Screening crystals of space group Pmm2 that contain nitrogen for a specified density

This record addresses the following question: which of 11 crystals of space group Pmm2 that contain nitrogen has a density of 10.7 g/cm³, within 0.3 g/cm³? The density is calculated for one candidate at a time with PET-OMat-S in UPET 0.3.1.

The mean atomic mass, known for all candidates, is given in the table below.

| candidate | mean atomic mass (u) |
|---|---|
| Al3Ga3As2N4 | 41.3 |
| YScIn2N4 | 52.4 |
| TaMoCN | 75.7 |
| Y2Sc3In3N8 | 48.1 |
| TiTa2NbN4 | 69.8 |
| NbWCN | 75.7 |
| AlIn3N4 | 53.4 |
| Ta3NbN4 | 86.5 |
| HfTa2NbN4 | 86.2 |
| NbVN2 | 43.0 |
| HfCrN2 | 64.6 |

For crystals of space group Pmm2 that contain nitrogen, earlier results indicate that mean atomic mass and density mostly rise together. Candidates with a higher mean atomic mass are therefore expected to have a higher density.

1. The search starts with Y2Sc3In3N8, which gives 6.2 g/cm³.
2. This result is too low. A crystal with a higher mean atomic mass is therefore next. This is TiTa2NbN4, with a mean atomic mass of 69.8 u. It gives 10.8 g/cm³.

The result is close enough to 10.7 g/cm³, so this is the crystal that was looked for. The search took two runs.